Identification among bismuth-doped crystals that contain oxygen of a crystal with a given gap between filled and empty levels

From a set of 11 bismuth-doped crystals that contain oxygen, a crystal with a gap between filled and empty levels of 0.552 eV (tolerance 0.030 eV) is sought. The calculations are carried out with r2SCAN+D3(BJ)-ATM in the unnamed plane-wave code, for one candidate at a time.

For each candidate, the distance to the site's neighbours is available from earlier work and appears in the table below.

| candidate | crystal structure | defect | mean distance to neighbours (Å) |
|---|---|---|---|
| Ca3SnO | Pm-3m | Bi-doped, cell of 40 atoms | 3.4331 |
| ZrSiO4 | I4_1/amd | Bi-doped, cell of 48 atoms | 2.0280 |
| ZrO2 | rutile | Bi-doped, cell of 24 atoms | 2.2128 |
| Mg2GeO4 | spinel | Bi-doped, cell of 56 atoms | 2.0876 |
| Ge2SnO6 | C2 | Bi-doped, cell of 36 atoms | 2.1085 |
| Ba3In2SeO5 | P4/mmm | Bi-doped, cell of 44 atoms | 3.9039 |
| GeSnO4 | Cmmm | Bi-doped, cell of 24 atoms | 2.1646 |
| HgO | Pnma | Bi-doped, cell of 32 atoms | 2.2729 |
| HfO2 | P4_2/nmc | Bi-doped, cell of 48 atoms | 2.1728 |
| In2Ge2O7 | C2/m | Bi-doped, cell of 33 atoms | 2.0796 |
| TiO2 | I4_1/amd | Bi-doped, cell of 30 atoms | 2.1505 |

Previous results for bismuth-doped crystals that contain oxygen suggest that the gap between filled and empty levels is mostly smaller when the distance to the site's neighbours is larger, and the candidates are chosen accordingly. The first candidate is Bi-doped Ba3In2SeO5, whose gap between filled and empty levels comes out as 0.000 eV. Too low. The search turns to Bi-doped ZrO2, whose distance to the site's neighbours of 2.2128 Å is smaller, and finds 0.000 eV. With the value too low, Bi-doped ZrSiO4 is chosen next for its smaller distance to the site's neighbours of 2.0280 Å. The calculation returns 0.736 eV. A straight line through the last two results puts the target at a distance to the site's neighbours of about 2.0742 Å. Among the remaining candidates, Bi-doped In2Ge2O7 comes nearest, with 2.0796 Å, and it gives 0.530 eV. With this result inside the tolerance, the crystal sought has been found after four runs.